The goal is a formation energy of -1.8349 eV/atom, within 0.1000 eV/atom, among 14 crystals of space group I4/mcm. We calculate candidates one by one with PBE in SIESTA 5.4.2. The table below lists the volume per atom of each candidate from earlier calculations.

| candidate | volume per atom (Å³) |
|---|---|
| TlS | 26.107 |
| TlTe | 34.979 |
| NaInTe2 | 31.955 |
| SrZrO3 | 14.243 |
| SrSnO3 | 13.974 |
| Y5Pd2Bi | 26.467 |
| PdPb2 | 24.684 |
| Ba5Si3 | 37.238 |
| Sr5Si3 | 32.395 |
| LuScO3 | 13.532 |
| KAuF4 | 18.004 |
| Y5Pt2Bi | 26.430 |
| TlSe | 29.422 |
| Ca5Si3 | 26.929 |

We choose candidates using a trend from earlier results for crystals of space group I4/mcm: where the volume per atom is larger, the formation energy is mostly higher.

1. First comes SrZrO3, with a result of -3.3851 eV/atom.
2. The value falls short, and TlS (volume per atom 26.107 Å³, which is larger) comes next, giving -0.1811 eV/atom.
3. A straight line through the last two results puts the target at a volume per atom of about 19.983 Å³. Of the crystals left, KAuF4 comes nearest, with 18.004 Å³. It gives -1.8446 eV/atom.

The search therefore ends with this crystal as the one we are looking for.